Search over biaxial strain in the (111) plane for a given band gap of RbF (rock salt)

The question is which biaxial strain in the (111) plane brings the band gap of RbF (rock salt) to 6.274 eV, with a tolerance of 0.004 eV. It is answered with TPSS calculations in Quantum ESPRESSO. The crystal structures were relaxed with PBEsol before these calculations. The available settings are limited to 0, +0.8, +1.6 and +2.4 %.

The search begins at 0 %, which gives 6.359 eV. The first run used the setting at one end of the range. Its value was too high. Only settings on one side are left, so +0.8 % is next. It gives 6.333 eV.

A straight line through the last two runs reaches the target at about +2.62 %. The nearest available setting is +2.4 %, which gives 6.276 eV. This meets the target: at +2.4 %, the result is 6.276 eV, after three runs in total.